To find which of 9 crystals of space group C2 has a band gap within 0.200 eV of 4.271 eV, I calculated the candidates in turn with LDA, using VASP 6.6.1. The atomic positions and cells were taken from a prior r2SCAN relaxation. Here are the candidates with their mean atomic mass, which I had beforehand:

| candidate | mean atomic mass (u) |
|---|---|
| CaMn2Si4O12 | 23.91 |
| GaIn3Te2Se2 | 103.42 |
| Cu3Si2GeP6 | 42.11 |
| Zn4SiPb3As8 | 94.41 |
| GeC3O8 | 19.72 |
| Cu2B2SeS3 | 40.48 |
| Zn4SiSn3As8 | 77.82 |
| Li4TiCO6 | 15.30 |
| Zn4SiGe3As8 | 69.18 |

Earlier results for crystals of space group C2 show that those with a higher mean atomic mass mostly have a smaller band gap, so I used that to guide my choice.

The first crystal I calculated was Cu3Si2GeP6, which gave 0.000 eV. As the last result was too low, the search moved to a lower mean atomic mass and took Li4TiCO6 (15.30 u), giving 4.086 eV. So this is the crystal I was looking for, and I stopped after two runs.